Search over pressure for a target lattice thermal conductivity at 300 K of CaZn2P2 (P-3m1)

This search looked for the pressure that brought the lattice thermal conductivity at 300 K of CaZn2P2 (P-3m1) to 13.5 W/(m K), within 0.3 W/(m K), using PET-MAD-S 1.6+D3(BJ) calculations in UPET 0.3.1. The calculations could be set up only at the following settings: 0, 5, 10 and 20 GPa.

The search began at 0 GPa, which gave 7.4 W/(m K). Starting from an extreme setting gave a value that was too low. With every remaining setting on one side, 5 GPa was tried next, and the result was 10.3 W/(m K). A linear estimate from the last two runs put the target at about 10.5 GPa, so the next run was at 10 GPa, the closest setting available. It gave 12.8 W/(m K). The step had been in the right direction but too short. A run at 20 GPa, further along, gave 14.3 W/(m K). No setting met the target. The target of 13.5 W/(m K) lay between the results for the neighbouring settings 10 GPa and 20 GPa, but neither result was within the tolerance. The closest was 10 GPa, with 12.8 W/(m K). A straight line between the two results reaches the target at about 14.7 GPa.